Goal: find the share of Ge replaced by Al at which the lattice parameter a of Ge (diamond) reaches 5.6644 Å, within 0.0010 Å. We run LDA calculations in VASP 6.6.1. The only settings we can calculate are 0, 3.12, 6.25 and 12.5 %.

First run at 12.5 %: 5.6772 Å. The value from the first run, at an end of the range, is too high. The search therefore continues on the remaining side with 6.25 %, and the result is 5.6650 Å. The result falls within the tolerance, and the search ends.